A crystal with a chosen elastic constant C11 among crystals that contain titanium

The task in this entry is to find, among 10 crystals that contain titanium, one whose elastic constant C11 is 336.88 GPa within 10.00 GPa. Each candidate is calculated separately with LDA in GPAW.

The mean nearest-neighbour distance of each candidate is known from earlier calculations and is listed below.

| candidate | structure | mean nearest-neighbour distance (Å) |
|---|---|---|
| TiTaMo2 | Heusler | 2.7156 |
| TiSi4C5 | R3m | 1.8892 |
| TiSiC2 | P-4m2 | 1.9240 |
| TiInCu2 | Heusler | 2.6365 |
| Ti3InC | Pm-3m | 2.2521 |
| HfTiN2 | P4/mmm | 2.1722 |
| TiGaNi2 | Heusler | 2.4923 |
| TiGaCu2 | Heusler | 2.5471 |
| TiAlCu2 | Heusler | 2.5543 |
| TiRhAs | half-Heusler | 2.5064 |

I choose candidates with the help of earlier results for crystals that contain titanium: in these, the mean nearest-neighbour distance and the elastic constant C11 mostly move in opposite directions, so a larger mean nearest-neighbour distance points to a lower elastic constant C11.

TiAlCu2 comes first and gives 202.18 GPa. The value falls short of the target. Next comes Ti3InC, with a smaller mean nearest-neighbour distance of 2.2521 Å, and it gives 340.68 GPa. This crystal meets the target of 336.88 GPa, so the search ends here.